### SrHfO3 (cubic perovskite) and the pressure needed for a target mean nearest-neighbour distance

This search asks which pressure gives SrHfO3 (cubic perovskite) a mean nearest-neighbour distance of 2.2320 Å, to within 0.0020 Å. Each step is a BLYP calculation in Quantum ESPRESSO 7.5. Each candidate setting must come from this list: 0, 3, 6 and 9 GPa.

The first run, at 0 GPa, gives 2.2604 Å. So far the result is too high, and physics points the way: pressure usually brings the atoms closer together. The search therefore tries 3 GPa and obtains 2.2462 Å.

A linear estimate from the last two results points to about 6.0 GPa. We run the closest setting, 6 GPa, and get 2.2332 Å. That is within the tolerance, so the search stops here.